In this example we wanted to know at which share of S replaced by Te the density of ZnS (zinc blende) reached 5.31 g/cm³, within 0.06 g/cm³. We answered this with r2SCAN+rVV10 calculations in VASP. We restricted ourselves to 0, 25, 50, 75 and 100 %, because no calculations could be carried out at any other setting.

At 25 %, the first calculation gave 4.70 g/cm³. That was too low. To learn which way the value changed, we ran a second calculation at 75 %, which gave 5.43 g/cm³. Between 25 % and 75 % the value had crossed the target. A run at 50 %, between the two, gave 5.11 g/cm³. The search finished with no match. Between the neighbouring settings 50 % and 75 % the result passed through the target of 5.31 g/cm³, but neither run came within the tolerance. The closer of the two was 75 %, which gave 5.43 g/cm³. A straight line through both results reached the target at about 66 %.